**Search over thickness of a film with (0001) faces for a set band gap of HfC (P6_3/mmc)**

The question is which thickness of a film with (0001) faces brings the band gap of HfC (P6_3/mmc) to 0.342 eV, within 0.030 eV. Calculations with PBE in VASP 6.6.1 answer it. Runs are possible only at 4.6, 7, 9.3 and 11.6 Å.

The search starts at 7 Å. The result is 0.774 eV. Too high. A probe at 11.6 Å is needed to find the direction. It yields 0.356 eV. This is close enough to 0.342 eV. The search is complete.